We look for the pressure that gives TiWO5 (I4mm) a lattice parameter c of 9.032 Å, within 0.020 Å. Each run is an LDA calculation in VASP. You can run the calculation at 0, 1.5, 3 and 6 GPa, but at no other setting.

We start at 0 GPa. The result is 9.188 Å.

With 3 GPa we get 9.043 Å. We chose this setting because the last value was too high and pressure usually shortens the lattice parameters.

We are close enough to 9.032 Å now, so we stop. In total we made two runs.